**Screening crystals of three elements for a given band gap**

Among 8 crystals of three elements, one is sought whose band gap equals 7.99 eV within 0.20 eV. Each candidate is calculated in turn with HSE06 in VASP. Before these calculations, the structures had been relaxed with r2SCAN.

For all candidates, the mean atomic mass is available in advance, as shown below.

| candidate | structure | mean atomic mass (u) |
|---|---|---|
| PdPtTe4 | Pca2_1 | 135.32 |
| Li3PO4 | Pnma | 14.47 |
| Al2GaAs3 | P3m1 | 58.08 |
| CdSnO3 | Pnma | 55.82 |
| B7As2N5 | I-4m2 | 21.11 |
| YScO3 | Cm | 36.37 |
| MnCdO3 | I4/mcm | 43.07 |
| InAu2Sb3 | P3m1 | 145.67 |

Earlier results for crystals of three elements indicate that the mean atomic mass and the band gap mostly move in opposite directions. Candidates with a higher mean atomic mass are therefore expected to have a smaller band gap.

The first candidate is B7As2N5, whose band gap comes out as 1.01 eV.

The value falls short of the target. The next choice is Li3PO4, which has a lower mean atomic mass of 14.47 u, and the calculation gives 7.89 eV.

That result is within the tolerance, so this is the crystal that was sought.